Of 12 crystals that contain tellurium, the one whose band gap equals 0.30 eV to within 0.06 eV is to be identified. Calculations are done singly, with RPBE+D3 using GPAW. All calculations start from geometries relaxed with PBEsol. The mean atomic mass is already known for every candidate and is listed below.

| candidate | mean atomic mass (u) |
|---|---|
| BeHg2Te2S (Imm2) | 116.2 |
| BeTe (zinc blende) | 68.3 |
| CdHg2Te2S (Imm2) | 133.5 |
| Ce2TeS (P4/mmm) | 110.0 |
| ZnCu2SiTe4 (I-42m) | 91.4 |
| Mg2Cd4Te3Se3 (P3m1) | 93.2 |
| CdCu2SiTe4 (I-42m) | 97.2 |
| BaTe (rock salt) | 132.5 |
| MgHg2Te2S (Imm2) | 118.8 |
| ZnHg2Te2S (Imm2) | 125.6 |
| Hg4TeSe3 (P-43m) | 145.9 |
| GaInCu2Te4 (I-4) | 102.8 |

Previous results for crystals that contain tellurium point to an opposing tendency, namely that a higher mean atomic mass mostly accompanies a smaller band gap. This informs the choice.

The search began with Ce2TeS. Its band gap came out as 0.00 eV.

Too low. Following the rule of thumb, GaInCu2Te4 was chosen next for its lower mean atomic mass of 102.8 u, and it gave 0.32 eV.

This identifies the crystal in question, and no further candidates were examined.